The question is at which strain along [100] under uniaxial stress the Fermi velocity of TaCoIrRu (Pmmm) reaches 4.06 ×10⁵ m/s, within 0.01 ×10⁵ m/s. Calculations with r2SCAN in VASP are used to answer it. No settings other than -1.6, -0.8, 0, +0.8 and +1.6 % can be run.

The first setting tried is 0 %. It gives 3.99 ×10⁵ m/s. The result lies below the target. A single run gives no direction, so the next run is at +1.6 %. This yields 4.12 ×10⁵ m/s.

A straight line through the last two runs reaches the target at about +0.86 %. The nearest available setting is +0.8 %, which gives 4.05 ×10⁵ m/s. With this value the target is reached within the tolerance. The search is complete.